This entry follows a search among 9 crystals of three elements for a mean nearest-neighbour distance of 2.373 Å, to within 0.020 Å. Each candidate was calculated in turn with rev-vdW-DF2 in VASP 6.6.1. The table below gives the mean atomic mass of each candidate, which is known beforehand.

| candidate | mean atomic mass (u) |
|---|---|
| MnSbS3 (C2/m) | 55 |
| V2InN (P6_3/mmc) | 58 |
| In2PCl (P-6m2) | 74 |
| W3Se5S (Cm) | 109 |
| FeAgH4 (Cmmm) | 28 |
| Sc4CdTe7 (P-3m1) | 99 |
| HfTeO (P3m1) | 107 |
| ZrSn2S6 (C2/m) | 58 |
| BeSiP2 (P-6m2) | 25 |

The choice is guided by earlier results for crystals of three elements. In these, crystals with a higher mean atomic mass mostly also have a larger mean nearest-neighbour distance. First in line is BeSiP2. Its mean nearest-neighbour distance is 2.182 Å. The value falls short, which points to a crystal with a higher mean atomic mass. Next is MnSbS3 (55 u), giving 2.375 Å. So this is the crystal we were after, and no further candidates need checking.